This search looks for a shear modulus of 13 GPa, within 2 GPa, among 10 crystals of space group P1. Each candidate is calculated in turn, using SevenNet-0 in SevenNet.

Earlier calculations provide the formation energy for all candidates, as listed here.

| candidate | formation energy (eV/atom) |
|---|---|
| YInSiGeO7 | -2.46 |
| Ga3In3As5P | -0.28 |
| LiCuAgTeS3I | -0.37 |
| Nb4As3P | -0.69 |
| Li4Mg2Sn2SeS7 | -1.04 |
| Cs4GaB3Se12 | -0.65 |
| Al3In5O12 | -2.05 |
| K2Li8TaNbO10 | -2.26 |
| ZrHf3O8 | -3.54 |
| Ge3Se4O2 | -0.61 |

Among crystals of space group P1, a higher formation energy mostly goes with a lower shear modulus. Earlier results show this, and the search uses it. The search begins with LiCuAgTeS3I, which gives 6 GPa. The result is below the target. Next is Cs4GaB3Se12, whose formation energy is lower, at -0.65 eV/atom. It gives 3 GPa. Against the rule of thumb, Cs4GaB3Se12 moved away from the target. Other factors than formation energy matter too. We go on. To bring the value up, the next pick had a lower formation energy. It was Li4Mg2Sn2SeS7, whose formation energy was -1.04 eV/atom, and the result was 14 GPa. The search is complete. This is the crystal it was looking for.